A search of crystals of three elements for a specified elastic constant C44

Among 11 crystals of three elements, we look for an elastic constant C44 of 118.81 GPa, within 4.00 GPa, by computing one candidate at a time with PET-OMAD-S in UPET 0.3.1.

For each candidate, the mean nearest-neighbour distance is known from earlier calculations, as the following table shows.

```
candidate	structure	mean nearest-neighbour distance (Å)
Ga2In5P7	R3m	2.4679
KMgBi	P4/nmm	3.2037
PbTiO3	cubic perovskite	2.1223
AlW4C3	P6_3/mmc	2.2078
Sc3GaO	Pm-3m	2.3275
Ta2Pt6Si	P-6	2.6069
BaAgBi	P6_3/mmc	3.1117
HgZnTe2	P-4m2	2.6885
Sc3AlN4	Pm-3m	2.1935
Ag3BrCl2	I4/mmm	2.6963
TaW6Mo	R-3m	2.7364
```

The choice of candidates follows a trend seen in earlier results for crystals of three elements. In these, a larger mean nearest-neighbour distance usually comes with a lower elastic constant C44.

The first candidate is Sc3AlN4, whose elastic constant C44 comes out at 177.31 GPa. To bring the value down, we move to Ga2In5P7, which has a larger mean nearest-neighbour distance (2.4679 Å). Its result is 29.33 GPa. A linear estimate from the last two results places the target near a mean nearest-neighbour distance of 2.3020 Å. The nearest remaining candidate, Sc3GaO with 2.3275 Å, yields 58.92 GPa. Since the result is too low, the next candidate has a smaller mean nearest-neighbour distance. AlW4C3 (2.2078 Å) gives 120.63 GPa. This crystal fulfils the criterion, which concludes the search.